This part of the data set looks for a crystal among 11 single layers whose ionisation energy is 7.02 eV, to within 0.20 eV. Candidates are calculated one after the other with HSE06@PBE in GPAW. The geometries come from an earlier relaxation with LDA and were kept as they were for the present calculations.

Values of the band gap for all candidates, taken from earlier calculations, appear in the following table.

```
candidate   band gap (eV)
Mg4I3Br5              5.0
ZnCd3Cl8              5.6
ZnCd3F8               6.2
ZnCd3I8               3.2
MgI2                  4.6
SnSeS                 1.6
MoS2                  2.4
ZnCd3Br8              4.7
Sn8Te3Se4S            0.8
ZrSeS                 1.4
GeS                   1.8
```

In earlier results for single layers, a higher ionisation energy mostly appears together with a larger band gap, and the search used this relation to decide which candidates to calculate.

1. The search starts with ZnCd3F8, whose ionisation energy comes out at 10.41 eV.
2. Being above the target, this calls for a smaller band gap. The next candidate is therefore ZnCd3I8, whose band gap of 3.2 eV leads to 6.64 eV.
3. That result is too low, so the next candidate is a crystal with a larger band gap: MgI2, whose band gap is 4.6 eV. It gives 6.85 eV.

That result matches the target of 7.02 eV, so this crystal is the one that was sought.